### Matching a target band gap within crystals with the zinc-blende structure

Using PBE+SOC in Elk 10.4.9, we calculate the band gap of 12 crystals with the zinc-blende structure one by one until one reaches 1.561 eV within 0.080 eV. The crystal structures stem from an earlier PBE relaxation.

The following table lists the mean atomic mass, known beforehand for every candidate.

| candidate | mean atomic mass (u) |
|---|---|
| MgO | 20.15 |
| AgI | 117.39 |
| GaSb | 95.74 |
| MgTe | 75.95 |
| GePb | 139.91 |
| TiGe | 60.25 |
| CdTe | 120.00 |
| SnC | 65.36 |
| WC | 97.93 |
| SiGe | 50.36 |
| GaP | 50.35 |
| AlP | 28.98 |

The choice follows a trend in earlier results for crystals with the zinc-blende structure: a higher mean atomic mass usually comes with a smaller band gap. The search starts with GaSb and yields 0.000 eV. The result falls short of the target. We therefore pick GaP, whose mean atomic mass is lower at 50.35 u, and obtain 1.547 eV. It is the crystal the search is after, so no further candidate is checked.